Search over 10 crystals of space group I-4m2 for a band gap of 2.417 eV within 0.200 eV. Method: r2SCAN in the unnamed plane-wave code, one candidate per run. Structures: relaxed with PBE before these calculations.

The table gives the known mean atomic mass for every candidate.

\begin{tabular}{lr}
\hline
candidate & mean atomic mass (u) \\
\hline
KInF4 & 38.32 \\
VRuN & 55.34 \\
ScAgSO & 50.22 \\
TiTaO4 & 48.80 \\
FeSbO4 & 40.27 \\
KGaF4 & 30.80 \\
CaCoPdP2 & 53.48 \\
KAlF4 & 23.68 \\
ScGaGeSe4 & 71.88 \\
CaCoPdAs2 & 71.05 \\
\hline
\end{tabular}

The choice is guided by earlier results for crystals of space group I-4m2: a higher mean atomic mass mostly means a smaller band gap.

The first run, for KAlF4, gives 7.240 eV. Above the target, so a higher mean atomic mass is needed: ScAgSO, at 50.22 u, gives 0.616 eV. A straight line through the last two results puts the target at a mean atomic mass of about 43.00 u. Nearest among those left is FeSbO4 (40.27 u), which gives 2.316 eV. FeSbO4 gives 2.316 eV and meets the target. Total: three runs.